Which pressure gives ZrO2 (Pca2_1) a shortest interatomic distance of 2.029 Å, within 0.001 Å? To find out, we ran PBEsol calculations in the unnamed plane-wave code at several settings. Only the settings -2, -1, 0, 0.3, 0.7, 3 and 10 GPa were available for the runs.

Starting at -1 GPa, we obtain 2.037 Å.

With the value too high, the choice of the next setting follows from the fact that pressure usually brings the atoms closer together. Accordingly, 0.7 GPa is tried next, and it yields 2.033 Å.

Drawing a straight line through the two most recent points gives roughly 2.40 GPa for the target. The closest setting we can use is 3 GPa, and it yields 2.029 Å.

Since this matches the target of 2.029 Å within the tolerance, no further runs are needed.